At which biaxial strain in the (001) plane does the volume per atom of NbWCN (Pmma) come to 9.89 Å³, within 0.03 Å³? To answer this, PBE calculations are run in CP2K at several settings. Calculations are possible at -4.5, -3, -1.5 and 0 %. Settings in between these values are not covered.

Starting at 0 %, the calculation returns 10.53 Å³. A result that is too high can be corrected with a known relation, namely that stretching a crystal usually gives it more volume. Following it, the search continues at -3 %, which gives 10.09 Å³. The last two results define a straight line that reaches the target at about -4.4 %. Since the closest setting available is -4.5 %, the next run uses it and gives 9.89 Å³. That is close enough to the target of 9.89 Å³, and the search stops after three runs.